The aim is to find, among 13 crystals that contain nitrogen, a crystal whose minimum direct gap equals 1.471 eV to within 0.100 eV. Candidates are evaluated successively by vdW-DF2 calculations with SIESTA 5.4.2. All calculations were performed on structures previously relaxed at the PBEsol level.

The following table gives the known mean atomic mass for all candidates.

```
candidate	structure	mean atomic mass (u)
GaN	wurtzite	41.87
Si3Ge3N8	R3	29.59
GaAlN2	P3m1	31.18
Si5GeN8	Pm	23.22
Si2GeN4	Pm	26.40
MgZnSi2N4	Pc	25.24
YSc2Ga3N6	C2	39.34
BeAgN	P2_1/c	43.63
LiBeN	P2_1/c	9.99
NaLi2AgH8N4	C2	13.05
Sc4AlInN6	Cm	33.81
Hf3Ge3N8	R3	61.82
Sc2AlGa3N6	P3m1	34.18
```

Among crystals that contain nitrogen, previous calculations indicate that a higher mean atomic mass generally accompanies a smaller minimum direct gap, and the selection is made accordingly.

The initial candidate, Si2GeN4, returns a minimum direct gap of 3.848 eV. The result being too high, the search proceeds to Hf3Ge3N8, whose mean atomic mass of 61.82 u is higher. It returns 1.354 eV. The value lies below the target. The next candidate, BeAgN, has a lower mean atomic mass of 43.63 u and gives 1.530 eV. Accordingly, this is the crystal in question, and the search ends here.